Which of 13 crystals with the rock-salt structure has a minimum direct gap of 6.59 eV, within 0.20 eV? I calculated the minimum direct gap with PBE in FLEUR MaX-R8.1, one candidate at a time. I used crystal structures that had already been relaxed with r2SCAN. The table gives the mean atomic mass of each candidate, which I knew beforehand:

| candidate | mean atomic mass (u) |
|---|---|
| PbS | 119.63 |
| LiCl | 21.20 |
| CsI | 129.91 |
| SrSe | 83.30 |
| KBr | 59.50 |
| CsBr | 106.41 |
| PbTe | 167.40 |
| NaBr | 51.45 |
| LiBr | 43.42 |
| RbBr | 82.69 |
| TlCl | 119.91 |
| CsCl | 84.18 |
| KI | 83.00 |

For crystals with the rock-salt structure, earlier results show a clear tendency: a higher mean atomic mass mostly comes with a smaller minimum direct gap. I let this guide the choice.

I started with RbBr, which gives 4.29 eV. That is too low, so next comes a crystal with a lower mean atomic mass: LiCl, with 21.20 u. It gives 6.46 eV. That value is what I was looking for, so the search ends with this crystal.